### Adjusting biaxial strain in the (100) plane to reach a set density for Al2Ga4P3N3 (Cm)

This report covers a search for the biaxial strain in the (100) plane that gives Al2Ga4P3N3 (Cm) a density of 4.29 g/cm³ within 0.01 g/cm³, based on MACE-MPA-0 calculations in MACE 0.3.16. No settings other than -4.5, -3, -1.5 and 0 % can be run.

Starting at 0 %, the result is 4.15 g/cm³. Status: the value is too low. It is known that stretching a crystal usually lowers its density. Setting −3 % lies on the side this indicates, and its result is 4.28 g/cm³. The search ends at −3 %, where the value is 4.28 g/cm³. Two runs were needed.